Here I looked for the share of Zn replaced by Hg that gives MgZn3Cd2O6 (Cm) a mean nearest-neighbour distance of 2.1633 Å, allowing a deviation of 0.0060 Å. All runs used SevenNet-l3i5 in SevenNet. Keep in mind that we can only run the calculations at 0, 33.3, 66.7 and 100 %, so the answer has to be one of those settings.

The first run, at 0 %, gives 2.0341 Å. Starting at an extreme setting has a useful consequence here: the value was too low, so every remaining candidate lies on the same side. The next run used 33.3 % and returned 2.0762 Å. This is closer, but still short of the target. So I went on to 66.7 %, which gives 2.0997 Å. That step went the right way but not far enough, so the next run is at 100 %, further on. It gives 2.1593 Å. This is close enough to the target of 2.1633 Å, and the search ends after four runs.

Here are the same runs again as a table, in the order they were done.

```
share replaced (%)  mean nearest-neighbour distance (Å)
0                                                2.0341
33.3                                             2.0762
66.7                                             2.0997
100                                              2.1593
```